For Al2RhRu (P4/mmm), the density should reach 7.93 g/cm³, within 0.01 g/cm³. The task is to find the strain along [110] under uniaxial stress at which this happens. Each run is a PBE calculation in the unnamed code. The set of possible settings is -2, -1, 0, +1 and +2 %, and no others can be run.

The first run, at +1 %, gives 7.88 g/cm³. So far the result is too low. Since stretching a crystal usually lowers its density, the next setting should be -1 %. The run with -1 % gives 7.96 g/cm³. I drew a straight line through the last two results. It meets the target at about -0.2 %. The nearest setting is 0 %, which gives 7.92 g/cm³. This result is within the tolerance of the target. The search ends here.

The next table summarizes the runs. Each row is one run, in the order it was made.

```
strain (%)  density (g/cm³)
1                      7.88
-1                     7.96
0                      7.92
```